The question is which share of Ni replaced by Cu brings the lattice parameter c of Mn2Ni5Pt (P4/mmm) to 7.095 Å, with a tolerance of 0.004 Å. It is answered with PBEsol calculations in VASP. The available settings are limited to 0, 5, 10 and 20 %.

The first run, at 0 %, gives 7.111 Å.

The first run used the setting at one end of the range. Its value was too high. Only settings on one side are left, so 5 % is next. It gives 7.093 Å.

This run is within the tolerance. No further settings are tried.

The exact target of 7.095 Å lies at about 4.44 % when interpolated between the runs.